Which of these 12 crystals with the antifluorite structure has a bulk modulus of 183 GPa, give or take 6 GPa? One candidate at a time, r2SCAN calculations in the unnamed code answer that. Here is the mean nearest-neighbour distance for each candidate, taken from earlier calculations:

```
candidate  mean nearest-neighbour distance (Å)
Mg2Sn                                     2.93
Ni2Si                                     2.28
Ga2Pt                                     2.57
Be2C                                      1.87
Co2P                                      2.21
Cd2Ge                                     2.83
Mg2Si                                     2.74
In2Pt                                     2.77
Al2Pt                                     2.56
Mg2Ge                                     2.76
Ca2Ge                                     3.11
Zn2Ge                                     2.58
```

The choice is guided by a trend seen in earlier results for crystals with the antifluorite structure: a larger mean nearest-neighbour distance mostly goes with a lower bulk modulus.

For Be2C, the first candidate, the calculation gives 207 GPa.

To bring the value down, Co2P is next, as its mean nearest-neighbour distance is larger (2.21 Å). The result is 244 GPa.

Against expectation, Co2P lands further from the target, which shows that mean nearest-neighbour distance isn't the only factor. With the last result too high, Al2Pt follows (mean nearest-neighbour distance 2.56 Å, which is larger), and it gives 142 GPa.

Based on a straight line through the previous two results, a mean nearest-neighbour distance of about 2.42 Å should do it. That makes Ni2Si (2.28 Å) the best choice left, and it gives 185 GPa.

It falls within the tolerance, so the crystal has been found.